The aim is a density of 10.25 g/cm³ for FePd (CsCl type), within 0.01 g/cm³, by changing the pressure. Each setting was calculated with EAM, using LAMMPS 22 Jul 2025. One thing to be aware of is that the setting cannot be varied freely. Runs are possible at 0, 1.5, 3 and 4.5 GPa and at no other values.

The first run, at 3 GPa, gives 10.42 g/cm³.

The current result is too high, and pressure raises the density. Putting those two together, the next setting to try was 0 GPa. It gave 10.25 g/cm³.

This result is within the tolerance, which ends the search.